The question here is which biaxial strain in the (0001) plane gives Ni2BiAs (P-6m2) a Fermi velocity of 5.647 ×10⁵ m/s, within 0.020 ×10⁵ m/s. We calculate the Fermi velocity with PBEsol, using GPAW. Only the settings -1.5, -0.75, 0, +0.75 and +1.5 % are open to us for calculations.

The first run, at -1.5 %, gives 5.822 ×10⁵ m/s.

I start at one end of the range, and the result is too high. This leaves settings on one side only. With 0 %, the value becomes 5.603 ×10⁵ m/s.

With the target enclosed by the runs at -1.5 % and 0 %, we move to -0.75 % between them and find 5.713 ×10⁵ m/s.

The target of 5.647 ×10⁵ m/s lies between the results for -0.75 % and 0 %, two neighbouring settings, but neither result falls within the tolerance. The closest is 0 %, with 5.603 ×10⁵ m/s. A straight line between the two results reaches the target at about -0.30 %.

Here are all the runs described above, listed from first to last:

| strain (%) | mean Fermi velocity (×10⁵ m/s) |
|---|---|
| -1.5 | 5.822 |
| 0 | 5.603 |
| -0.75 | 5.713 |